Search over biaxial strain in the (0001) plane for a target minimum direct gap in LuYAl2O6 (P-3m1)

Calculations with PBE in VASP were used to determine at which biaxial strain in the (0001) plane the minimum direct gap of LuYAl2O6 (P-3m1) comes to 3.814 eV, within 0.009 eV. Runs are available at -1, 0, +1 and +2 % and at no other settings, which means the setting in question can only be one of these.

A first calculation at 0 % yields 3.929 eV. Since the value is too high and one run cannot indicate the direction, a second calculation is carried out at +1 %, with a result of 3.869 eV. A straight line through the last two runs reaches the target at about +1.9 %, so the nearest available setting, +2 %, is taken next and gives 3.811 eV. The result is within the tolerance of the target, which concludes the search.